To find which of 11 crystals of space group P4/mmm reaches a Fermi velocity of 4.0 ×10⁵ m/s, to within 0.4 ×10⁵ m/s, the candidates go through optB88-vdW calculations in VASP one at a time. The atomic positions and cell shapes were taken from PBEsol relaxations done beforehand.

The following table lists the known mean atomic mass of each candidate.

| candidate | mean atomic mass (u) |
|---|---|
| CoRuSi2 | 54.0 |
| Tl2BiSb | 184.9 |
| MnFe3 | 55.6 |
| NbAg | 100.4 |
| Zn2AgAu | 108.9 |
| ZrHfN2 | 74.4 |
| Mg2AgAu | 88.4 |
| V2MnFe | 53.2 |
| FeNi | 57.3 |
| MnAl2Co | 42.0 |
| HfTaC2 | 95.9 |

A pattern from earlier results for crystals of space group P4/mmm helps here: those whose mean atomic mass is higher mostly have a Fermi velocity that is higher.

We begin with MnFe3. Its Fermi velocity comes out as 2.5 ×10⁵ m/s. The result is too low. Aiming higher, we pick a candidate with a higher mean atomic mass, namely ZrHfN2 with 74.4 u, and obtain 10.0 ×10⁵ m/s. A straight-line estimate from the last two runs calls for a mean atomic mass of around 59.4 u. Next comes FeNi, the nearest remaining candidate at 57.3 u, which gives 4.4 ×10⁵ m/s. That is close enough to the target to end the search, after three runs, with this crystal.